This page records a search among 12 crystals that contain niobium for a mean nearest-neighbour distance of 3.04 Å (tolerance 0.04 Å). Each candidate was calculated individually with PBEsol as implemented in GPAW.

The following table gives the previously known mean atomic mass for every candidate.

```
candidate	structure	mean atomic mass (u)
Y2ZrNb	Pmm2	90.49
LiNbCl6	R-3	39.07
TaNb2SbC2S2	Pmm2	72.08
Nb2GeC	P6_3/mmc	67.61
ZrNb3N4	I4/mmm	53.25
YNb	CsCl type	90.91
NbAlO4	P-42_1m	30.65
TiTaNbN3	C2/c	60.62
TiTaNb2O8	Pmmm	45.22
TiNbSiGe	Pmm2	60.37
ScNbSiGe	Pmc2_1	59.64
TaNb2Al7Co2	Cm	56.13
```

Within crystals that contain niobium, the mean atomic mass and the mean nearest-neighbour distance have mostly risen together in earlier results, those with a higher mean atomic mass having a larger mean nearest-neighbour distance. The next candidate is chosen accordingly. For TaNb2Al7Co2, the first candidate, the calculated mean nearest-neighbour distance is 2.63 Å. To raise the result, a candidate with a higher mean atomic mass is needed. Nb2GeC, at 67.61 u, gives 2.32 Å. With Nb2GeC, the result departed from the target despite the rule of thumb. Other factors besides the mean atomic mass evidently play a part, and the search goes on. As the result falls short of the target, the search moves to a higher mean atomic mass. The next candidate, YNb (90.91 u), yields 3.07 Å. The result falls within the tolerance, so this crystal is the one that was looked for, and the search ends after three runs.